Which biaxial strain in the (111) plane yields a band gap of 2.231 eV (within 0.005 eV) for Na3ClO (Pm-3m)? We answer with PBEsol+D3(BJ) calculations in GPAW. Only -2, -1, 0, +1 and +2 % are available as settings for the runs.

A first run at 0 % returns 2.222 eV.
The result lies below the target. To find the direction, we run at +1 %, which yields 2.164 eV.
That moves away from the target, so the next run is at -1 %, in the opposite direction, and yields 2.245 eV.
The search ends without a match. Settings -1 % and 0 % lie next to each other and enclose the target 2.231 eV, yet both miss the tolerance. We report 0 % as the closest, at 2.222 eV, and estimate by linear interpolation that the target corresponds to about -0.4 %.